### Finding the biaxial strain in the (001) plane for a target mean nearest-neighbour distance in Ge2SiN4 (P2_1/m)

At which biaxial strain in the (001) plane does the mean nearest-neighbour distance of Ge2SiN4 (P2_1/m) come to 1.777 Å, within 0.001 Å? This is answered with calculations in VASP, using LDA. Runs can be carried out at 0, +0.8, +1.6 and +2.4 % and at no other settings.

At +2.4 %, the first run gives 1.781 Å. At this point the value is too high. The relevant fact is that stretching a crystal usually moves its atoms apart. This points to +1.6 % as the next setting. The run gives 1.777 Å. The result falls inside the tolerance. The search is complete.